## Band gap of Ba2SrTi3O9 (Amm2) as a function of strain along [100] under uniaxial stress

Question: at which strain along [100] under uniaxial stress does the band gap of Ba2SrTi3O9 (Amm2) reach 2.586 eV, within 0.007 eV? We answer this with r2SCAN calculations in VASP 6.6.1. Runs are only possible at -2.25, -1.5, -0.75 and 0 %.

The first run, at -0.75 %, gives 2.487 eV. The value is below the target. To find the direction, a second run is made at -1.5 %. The result is 2.536 eV. The last two runs suggest, by a straight line, a setting of about -2.27 %. The closest we can use is -2.25 %. It gives 2.588 eV. That is close enough to 2.586 eV. We stop after three runs.